# Target formation energy within a set of crystals that contain vanadium

Which of 10 crystals that contain vanadium has a formation energy of −0.472 eV/atom, within 0.040 eV/atom? To answer this, candidates are calculated one after another using PBEsol in VASP 6.6.1.

Earlier calculations give the following values of mean nearest-neighbour distance for the candidates.

```
candidate	structure	mean nearest-neighbour distance (Å)
VCo4Ni5	P4/mmm	2.42
NbV2N3	P-3m1	2.07
Nb2VCN2	Amm2	2.16
VMoN2	Imm2	2.10
V2O5	Pmmn	1.70
VTe2	CdI2 type	2.67
NbVTe4	Cmmm	2.64
VCu3Se4	P-43m	2.36
TaNbV4	F-43m	2.64
CsVO2	P4/mmm	2.47
```

Among crystals that contain vanadium, a larger mean nearest-neighbour distance has mostly gone with a higher formation energy in earlier results. This trend is used to choose which candidate to try. A first calculation, for NbVTe4, returns −0.226 eV/atom. This is too high, so a crystal with a smaller mean nearest-neighbour distance comes next: VCo4Ni5, whose mean nearest-neighbour distance is 2.42 Å. It gives 0.083 eV/atom. The result for VCo4Ni5 moved away from the target, against the rule of thumb, so the mean nearest-neighbour distance is evidently not the only factor. The search continues. Since the result is above the target, Nb2VCN2 is chosen next for its smaller mean nearest-neighbour distance of 2.16 Å. Its result is −0.967 eV/atom. A straight line through the two most recent results gives an estimated mean nearest-neighbour distance of 2.28 Å for the target. VCu3Se4, whose mean nearest-neighbour distance of 2.36 Å is the nearest available, gives −0.464 eV/atom. With this the search is complete after four runs: this is the crystal required.